In this part we want to find which of 9 crystals of 5 elements has a Young's modulus of 79.3 GPa, within 2.0 GPa. The Young's modulus is calculated for one candidate at a time with CHGNet 0.3.0 in the chgnet package. Earlier calculations give us the volume per atom of each candidate, listed in the following table.

| candidate | volume per atom (Å³) |
|---|---|
| ZrHfNbMoO8 (P2) | 14.21 |
| LaScFeBiO6 (R3) | 13.27 |
| LiNbFeBiO6 (Pm) | 14.42 |
| Ca6Ti2CoNiO12 (R32) | 12.27 |
| CsYWMoO8 (P3m1) | 22.85 |
| LaScRuBiO6 (R3) | 13.30 |
| NaTiAgWO6 (R3) | 11.90 |
| LaScAlBiO6 (R3) | 12.40 |
| TiZnNi3SiO8 (R3m) | 10.30 |

For crystals of 5 elements, a larger volume per atom usually goes along with a lower Young's modulus, based on earlier results. This helped us choose the next candidate. First we calculated TiZnNi3SiO8: 124.3 GPa. The value is above the target, so we picked LiNbFeBiO6, which has a larger volume per atom (14.42 Å³). Its result is 64.7 GPa. Following a straight line through the last two points, the target should be at a volume per atom of roughly 13.41 Å³. LaScRuBiO6 (13.30 Å³) is the closest remaining candidate, and it gives 78.3 GPa. This matches 79.3 GPa within the tolerance, so the search is over.